**Tuning the band gap of Al2GaInO6 (Cm) by biaxial strain in the (100) plane**

For Al2GaInO6 (Cm) we search for the biaxial strain in the (100) plane that gives a band gap of 2.40 eV within 0.03 eV. Each run is a PBE calculation in VASP 6.6.1. The setup allows runs at -3, -1.5, 0, +1.5 and +3 % and at nothing in between.

A first calculation at +3 % yields 2.26 eV. The first run sat at one end of the available range and came out too low, so only settings on one side remain. The next run uses +1.5 % and gives 2.40 eV. That is within the tolerance, so the search ends here.